## Dependence of the density of HfMoO5 (Pm) on strain along [100] under uniaxial stress

This section determines, by PBE calculations in VASP, the strain along [100] under uniaxial stress that brings the density of HfMoO5 (Pm) to 6.14 g/cm³ within 0.01 g/cm³. The set of permitted settings is restricted to -4.5, -3, -1.5 and 0 %.

The search begins at 0 %, where the value obtained is 6.04 g/cm³. The current result is too low, and stretching a crystal usually lowers its density. The search therefore moves to −1.5 %. Result: 6.08 g/cm³. The change was in the correct direction but too small. Continuing to −3 % gives 6.11 g/cm³. From the last two runs a linear estimate gives about −4.5 %, so the next run is at −4.5 %, the nearest setting to it. It returns 6.14 g/cm³. The tolerance is met, and no further runs are needed. The search took four runs.

All runs described above are listed below in the order in which they were made.

| strain (%) | density (g/cm³) |
|---|---|
| 0 | 6.04 |
| −1.5 | 6.08 |
| −3 | 6.11 |
| −4.5 | 6.14 |